Search over strain along [001] under uniaxial stress for a specified mean nearest-neighbour distance of CaF2 (fluorite)

Using PBE+D3(BJ) in GPAW, runs on CaF2 (fluorite) are made at several values of strain along [001] under uniaxial stress until the mean nearest-neighbour distance comes to 2.3649 Å, within 0.0004 Å. The accessible settings are limited to -1, -0.5, 0, +0.5 and +1 %, and the answer is therefore confined to these values.

The first run, at 0 %, gave 2.3691 Å.
It is known that stretching a crystal usually moves its atoms apart. As the present value is too high, the search moved to -1 %, which gave 2.3647 Å.
The target is thus met within the tolerance, and the search concludes.
Exactly 2.3649 Å would correspond to approximately -0.955 %, by interpolation between the runs.